### Choosing the share of Zn replaced by Ag to tune the maximum gap near the Fermi level of ZnS (zinc blende)

Question: which share of Zn replaced by Ag gives ZnS (zinc blende) a maximum gap near the Fermi level of 2.002 eV, to within 0.050 eV? Runs with Quantum ESPRESSO at the LDA level settle it. The calculations are limited to 0, 6.25, 12.5 and 25 %.

First result: 1.630 eV, at 12.5 %. Since the value is too low and one run leaves the direction open, we test 0 % and get 2.124 eV. The target lies between the results at 0 % and 12.5 %, so the next run is at 6.25 %. It gives 1.888 eV. No setting meets the target. 0 % and 6.25 % are neighbouring settings whose results bracket 2.002 eV, but neither is within tolerance. The closest is 6.25 %, with 1.888 eV, and a straight line between the two reaches the target at about 3.2 %.